### Picking a crystal from crystals of space group I-42d by its band gap

This page records a search among 9 crystals of space group I-42d for a band gap of 1.024 eV (tolerance 0.040 eV). Calculations were done one by one with vdW-DF-C09 in SIESTA 5.4.2. The table below lists the mean atomic mass of each candidate, which was already known.

| candidate | mean atomic mass (u) |
|---|---|
| GaAgTe2 | 108.20 |
| CdGeP2 | 61.75 |
| CaGeN2 | 35.18 |
| AgGaS2 | 60.43 |
| AlCuSe2 | 62.12 |
| GaCuTe2 | 97.12 |
| CdGeAs2 | 83.72 |
| AlCuTe2 | 86.43 |
| CdGeN2 | 53.26 |

In earlier results for crystals of space group I-42d, the band gap is mostly smaller when the mean atomic mass is higher. This trend guides the choice. First candidate: GaAgTe2, with 0.238 eV. Too low. I moved to CdGeAs2, whose mean atomic mass is lower at 83.72 u, and got 0.000 eV. The result for CdGeAs2 moved away from the target, against the rule of thumb, so mean atomic mass is not all that counts. I continued the search. To bring the value up I chose AgGaS2, with a lower mean atomic mass (60.43 u). It gives 1.046 eV. This is the crystal I was looking for, so the search ends here.